## Finding the biaxial strain in the (001) plane at which V3C2F (P-4m2) reaches a target mean nearest-neighbour distance

We determine at what biaxial strain in the (001) plane the mean nearest-neighbour distance of V3C2F (P-4m2) comes to 2.0954 Å within a tolerance of 0.0009 Å. The calculations are carried out with PBE in VASP. Only the settings -2.4, -1.2, 0, +1.2 and +2.4 % are admissible in the runs, which means that the search proceeds over these values alone.

The search opens with a run at -2.4 %, which gives 2.0938 Å.

As the current result is too low and stretching a crystal usually moves its atoms apart, the search continues on the side this indicates, with -1.2 %. That run gives 2.0983 Å.

The search ends without a setting that satisfies the tolerance. Settings -2.4 % and -1.2 % are neighbours and their results enclose the target of 2.0954 Å, yet both miss it by more than allowed. Interpolating linearly between them places the target near -2.0 %, while the closest actual result, 2.0938 Å, belongs to -2.4 %.